Pressure as a means of setting the lattice parameter c of YInN2 (R-3m)

The aim is to identify the pressure for which YInN2 (R-3m) exhibits a lattice parameter c of 15.911 Å within 0.007 Å. The calculations employ PBEsol as implemented in VASP. The available runs are restricted to settings of 0, 1.5, 3 and 4.5 GPa.

We begin at 0 GPa, which gives 15.964 Å. The value obtained so far is too high. Since pressure usually shortens the lattice parameters, the next run used 3 GPa, which gave 15.863 Å. The straight line through the preceding two runs meets the target at roughly 1.6 GPa. At the nearest available setting, 1.5 GPa, the result is 15.913 Å. The value thus meets the target of 15.911 Å within the stated tolerance, and the search ends here after three runs.